The aim here is to find which of 12 crystals of space group P6_3/mmc has a Debye temperature of 318 K within 20 K, calculating the Debye temperature with PET-OMat-S in UPET for one candidate at a time. The table below lists the volume per atom of each candidate, as known from earlier calculations.

```
candidate  volume per atom (Å³)
YNbN2                     12.33
AlW3C2                    12.51
GdAgPb                    25.51
Ti2GaFe3                  13.23
Na9Si4                    24.33
Nb2CrCo3                  12.95
NbMoN2                    10.57
Pt2Sn3                    22.35
Hf2ZnC                    16.54
HfNb4C3                   13.92
TiCoSn                    15.70
HfAg3                     18.89
```

Earlier results for crystals of space group P6_3/mmc show that those with a larger volume per atom mostly have a lower Debye temperature, and this guided the choice of candidates.

The search begins with Pt2Sn3, which gives a Debye temperature of 185 K.

Since the result lies below the target, the next candidate has a smaller volume per atom. It is HfAg3, at 18.89 Å³, and it gives 206 K.

To raise the value, the search moves to a smaller volume per atom and takes TiCoSn (15.70 Å³), which gives 300 K.

That matches 318 K within the tolerance, so this crystal is the one being looked for.